The question was at which pressure the band gap of ScAlGaInO6 (Cm) comes to 2.80 eV, within 0.02 eV. We answered it with PBEsol calculations in Quantum ESPRESSO 7.5. The calculations used structures that had previously been relaxed with PBE. The accessible settings are restricted to 0, 2.5, 5 and 7.5 GPa.

A first calculation at 0 GPa yielded 2.51 eV.

The search began at an extreme setting. That run gave a value below the target. All remaining candidates therefore lie on one side. The next run, at 5 GPa, gives 2.72 eV.

From the last two runs, a linear estimate puts the target at about 6.9 GPa. The run at the nearest setting, 7.5 GPa, yielded 2.81 eV.

This meets the tolerance. In total, the search required three runs.